The aim is to set the biaxial strain in the (0001) plane so that Si7Sn (R3m) reaches a density of 2.835 g/cm³, to within 0.008 g/cm³. Calculations with GFN1-xTB in tblite 0.8.0 are used for this. The available settings are -2, -1, 0, +1 and +2 %. No others can be run.

To begin, we take -2 %. This yields 2.917 g/cm³. The current value is too high. It is known that stretching a crystal usually lowers its density. This points towards -1 %, which gives 2.880 g/cm³. On a straight line through the last two results, the target lies at about +0.2 %. At 0 %, the nearest available setting, we get 2.840 g/cm³. That lies within the tolerance. The search is complete after three runs.